**Steering the density of In3Ag2Au3Pd4 (P-3m1) with the pressure**

Which pressure puts the density of In3Ag2Au3Pd4 (P-3m1) at 13.09 g/cm³, allowing 0.05 g/cm³ either way? Runs with PET-OMat-S in UPET 0.3.1 provide the answer. Runs were possible at a fixed set of values, namely 0, 3, 6, 9 and 12 GPa.

The first run, at 12 GPa, gives 13.35 g/cm³. A known effect guides the next step: pressure raises the density. The value so far is too high. So the search moves to 6 GPa. That run gives 12.87 g/cm³. A straight line through the last two runs reaches the target at about 8.8 GPa. The nearest available setting is 9 GPa, which gives 13.12 g/cm³. It lies within the tolerance of the target. No further run is needed.